The question here is which of 11 crystals of space group Pm has a transverse speed of sound of 1.54 km/s, to within 0.09 km/s. I calculated the transverse speed of sound of the candidates one after another with SevenNet-0, using SevenNet 0.13.0.

Earlier calculations provide the volume per atom for each of the candidates. These values are collected in the table below.

```
candidate    volume per atom (Å³)
InBSbAs                    22.902
Al3GaSbAs2P                24.096
AlW2Mo3                    15.899
CoPtSiGe                   14.067
MnCo3B4                     7.857
NiAg2Sn                    17.523
Ni3IrSi4                   12.771
Al4NiPtIr2                 13.828
HfSi5N8                    11.640
NiPtIr2Ge4                 15.677
Ti2PdRuGe4                 16.215
```

Within crystals of space group Pm, earlier calculations show that the transverse speed of sound mostly moves against the volume per atom, such that a larger volume per atom means a lower transverse speed of sound. The search followed this trend.

I started the search with Ni3IrSi4, whose transverse speed of sound came out as 2.34 km/s. The value exceeds the target. I therefore chose a candidate with a larger volume per atom, namely NiAg2Sn (17.523 Å³), and obtained 1.04 km/s. A straight line through the last two results puts the target at a volume per atom of about 15.695 Å³. Of the remaining candidates, NiPtIr2Ge4 comes closest, at 15.677 Å³, and it gave 1.56 km/s. This agrees with 1.54 km/s within the tolerance, so no further candidates needed to be examined.